### Matching a target change in volume per atom within gold-doped crystals

Using PET-OMAD-S in UPET 0.3.1, we compute the change in volume per atom of 9 gold-doped crystals one by one until a candidate reaches 0.67 % within 0.05 %.

The following table collects the distance to the site's neighbours of each candidate as obtained in earlier calculations.

| candidate | crystal structure | defect | mean distance to neighbours (Å) |
|---|---|---|---|
| NiPtIr2Si4 | Pm | Au-doped, cell of 32 atoms | 2.625 |
| CaCu2O3 | Pmmn | Au-doped, cell of 48 atoms | 2.046 |
| SrZnPdSi2 | I-4m2 | Au-doped, cell of 25 atoms | 2.506 |
| Cu2ZnSnS4 | I-4 | Au-doped, cell of 32 atoms | 2.428 |
| ZnTe | wurtzite | Au-doped, cell of 36 atoms | 2.685 |
| SrGa2CdPd | Cmme | Au-doped, cell of 30 atoms | 2.910 |
| Ti3Pd5 | P4/mmm | Au-doped, cell of 32 atoms | 2.752 |
| AgW4 | I4/mmm | Au-doped, cell of 25 atoms | 2.956 |
| Na3In2Ag | Fd-3m | Au-doped, cell of 24 atoms | 2.902 |

The choice of candidates follows a trend seen in earlier results for gold-doped crystals. In these, a larger distance to the site's neighbours usually comes with a smaller change in volume per atom. Au-doped AgW4 comes first, with a calculated change in volume per atom of -0.04 %. The result lies below the target, which points to Au-doped ZnTe with its smaller distance to the site's neighbours of 2.685 Å. It yields 0.37 %. From a straight line through the two most recent results, the target corresponds to a distance to the site's neighbours of about 2.487 Å. The closest remaining crystal is Au-doped SrZnPdSi2 (2.506 Å), with a result of 0.66 %. This crystal is therefore the one we look for, and the search ends.